## Selection of a crystal with a target interlayer binding energy from sheets that contain selenium

Calculations with rev-vdW-DF2 in Quantum ESPRESSO are used to identify which of 12 sheets that contain selenium has an interlayer binding energy of 0.305 J/m², within 0.006 J/m². The candidates are treated one at a time. Earlier calculations provide the layer spacing for each candidate, as given in the following table.

```
candidate                           form  layer spacing (Å)
HgGeSe2             parallel, Se over Se              8.374
WSe2       turned 180°, Se over a hollow              6.703
GaSe             turned 180°, Se over Se              8.704
In2SeS               parallel, S over In              8.273
GaInSe2             parallel, Se over Se              8.944
MoSeS                parallel, S over Mo              6.321
HfSeS            turned 180°, Se over Hf              6.123
MoSe2            turned 180°, Se over Se              7.130
PbSe             turned 180°, Pb over Pb              4.432
GeSe                parallel, Ge over Ge              4.618
MoTeSe           turned 180°, Te over Se              7.425
SnSeS             turned 180°, Se over S              6.855
```

In earlier results for sheets that contain selenium, the layer spacing and the interlayer binding energy mostly move in opposite directions: a larger layer spacing goes with a lower interlayer binding energy. This is used to select candidates.

The first candidate is GaInSe2, whose interlayer binding energy comes out as 0.158 J/m². With the value too low, MoSeS is chosen next for its smaller layer spacing of 6.321 Å. Its result is 0.361 J/m². A straight line through the last two results puts the target at a layer spacing of about 7.045 Å. Of those left, MoSe2 comes nearest (7.130 Å), and it gives 0.228 J/m². A straight line through the last two results puts the target at a layer spacing of about 6.662 Å. WSe2 comes nearest among those left, at 6.703 Å. It gives 0.303 J/m². Having reached the target after four runs, the search ends with this crystal.